This search sought the share of Ga replaced by Al giving GaSb (zinc blende) a transverse speed of sound of 2.61 km/s, within 0.02 km/s. All runs used PBE+D3 with SIESTA 5.4.2. Runs were possible only at 25, 50, 75 and 100 %.

At 25 %, the first run gave 2.46 km/s. Run 1, at the end of the range, fell short of the target. The search therefore continued on the one remaining side with 50 %, which gave 2.56 km/s. The direction was right, the step too small. The next run, at 75 %, gave 2.64 km/s. The target, 2.61 km/s, was bracketed by 50 % and 75 % but not reached within the tolerance by either. Of the two, 75 % was closer and gave 2.64 km/s. On a straight line between the results, the target fell at about 66 %.

Below is the full sequence of runs, given in the order they were performed.

| share replaced (%) | transverse speed of sound (km/s) |
|---|---|
| 25 | 2.46 |
| 50 | 2.56 |
| 75 | 2.64 |